**Worked exercise: searching crystals with the rock-salt structure for a given lattice parameter a**

Problem: which of 15 crystals with the rock-salt structure has a lattice parameter a of 5.75 Å, within 0.08 Å? We calculate the lattice parameter a one candidate at a time, with rev-vdW-DF2 in VASP 6.6.1.

We already have the mean atomic mass for each crystal. It is shown in the table.

```
candidate  mean atomic mass (u)
SnC                       65.36
HgBr                     140.25
GeTe                     100.11
LaS                       85.48
PbTe                     167.40
PbO                      111.60
PbSe                     143.09
NbN                       53.46
CuS                       47.80
SnSe                      98.84
BaSe                     108.15
SnS                       75.38
ZrN                       52.62
TaC                       96.48
PbS                      119.63
```

Earlier results give us a guide for crystals with the rock-salt structure. The mean atomic mass and the lattice parameter a mostly rise together in them. So a higher mean atomic mass points to a larger lattice parameter a. We start with ZrN. The calculation gives 4.58 Å. The last result lies below the target. We pick BaSe, since its mean atomic mass of 108.15 u is higher. Its result is 6.60 Å. From the last two points, a straight line predicts a mean atomic mass of roughly 84.78 u. The nearest remaining crystal is LaS, with 85.48 u. It yields 5.85 Å. We draw a straight line through the last two results. It reaches the target near a mean atomic mass of 82.46 u. The closest candidate left is SnS (75.38 u), which gives 5.81 Å. This lies within the tolerance. The search therefore stops at this crystal.